# How I picked one of the crystals that contain boron for its band gap

The question is which of 12 crystals that contain boron has a band gap of 6.540 eV, within 0.200 eV. I calculated the band gap one candidate at a time with HSEsol in VASP. The structures were relaxed beforehand with r2SCAN, not with the method used for these values. For each candidate I already had the mean atomic mass, shown in this table.

```
candidate     structure  mean atomic mass (u)
MoB3               R-3m                    32
AlGaBN3            P3m1                    25
MoB2             P6/mmm                    39
BN             wurtzite                    12
NbMoB4           P6/mmm                    39
AlInBN3            P3m1                    32
Al2B3N5             R3m                    16
LiPbBO4             I-4                    41
GaIn2B3Sb6         P3m1                    89
BaPt2B2          I4/mmm                   110
BP          zinc blende                    21
B6AsP5               Cm                    25
```

In earlier results for crystals that contain boron, the ones with a higher mean atomic mass mostly had a smaller band gap, which is what I used here.

The first candidate is GaIn2B3Sb6, and its band gap comes out as 0.000 eV.

The value is too low, so BN is tried next for its lower mean atomic mass of 12 u. It gives 6.410 eV.

That matches 6.540 eV, so this is the crystal I was after, found in two runs.